Calculations with EAM in LAMMPS were used to determine the pressure for which CoNi2Cu2 (R3m) reaches a density of 8.93 g/cm³, within 0.04 g/cm³. The available runs are restricted to 0, 5, 10 and 15 GPa, and intermediate settings were not computed.

We started at 15 GPa, which gives 9.64 g/cm³. The value so far is too high, and since pressure raises the density, the next run moved to 5 GPa, which gave 9.19 g/cm³.

From a straight line through the two latest points, the target should lie at about −0.8 GPa. The closest setting, 0 GPa, gives 8.93 g/cm³. The result falls within the tolerance, so no further runs are needed. In total the search took three runs.